For AuBr (P4_2/ncm), the biaxial strain in the (001) plane is adjusted until the band gap comes to 1.56 eV, within 0.01 eV. The band gap is calculated with PBE+D3(BJ) in Quantum ESPRESSO 7.5. Runs are available only at -1.6, -0.8, 0, +0.8 and +1.6 %.

At -1.6 %, the first run gives 1.43 eV.

The starting setting was the most extreme one available. Its value fell short of the target. Settings on the far side do not exist, so the search moved the other way. With -0.8 %, the value is 1.48 eV.

A linear estimate from the last two runs puts the target near +0.48 %. The closest setting is +0.8 %, which gives 1.56 eV.

No further runs are needed. The tolerance is met.